The aim was to find the share of Li replaced by Cu at which the lattice parameter a of Li (fcc) reached 3.590 Å, within 0.005 Å. This was determined by calculations with PBEsol in GPAW. At no setting other than 0, 25, 75 and 100 % was a run possible.

At 0 %, the starting point, the result was 4.333 Å. The value from the first run was too high, and that run had already used a setting at the limit of the range. This left settings on one side only. The run with 75 % gave 3.591 Å. With this value inside the tolerance, the search was complete after two runs.